The aim is to find the biaxial strain in the (10-10) plane at which Cr2AlC (P6_3/mmc) has a volume per atom of 11.440 Å³, to within 0.030 Å³. Calculations were carried out with PET-OMat-S in UPET. Only the following settings can be computed: -2, -1, 0, +1 and +2 %.

The first run, at 0 %, gives 11.100 Å³. The result up to this point is too low. Given that stretching a crystal usually gives it more volume, the setting +2 % is taken next, and it gives 11.440 Å³. The tolerance is satisfied with this run, which concludes the search after two runs.